# Adjusting the pressure to give Ni3Pd (Fm-3m) a chosen mean nearest-neighbour distance

Here I looked for the pressure that gives Ni3Pd (Fm-3m) a mean nearest-neighbour distance of 2.498 Å, allowing a deviation of 0.002 Å. All runs used PBE in VASP 6.6.1. Since the calculations can only be done at 0, 3, 6 and 12 GPa, the question really comes down to which of these settings gets closest.

The first run, at 12 GPa, gives 2.464 Å.
The current result is too low, and pressure usually brings the atoms closer together. Putting those two together, the next setting to try was 6 GPa. It gave 2.486 Å.
The last two points, joined by a straight line, hit the target at about 2.7 GPa. The nearest setting to that is 3 GPa, which comes out at 2.499 Å.
That is within the tolerance, so the search stops here.

Below are all the runs described above, listed in the order I made them.

| pressure (GPa) | mean nearest-neighbour distance (Å) |
|---|---|
| 12 | 2.464 |
| 6 | 2.486 |
| 3 | 2.499 |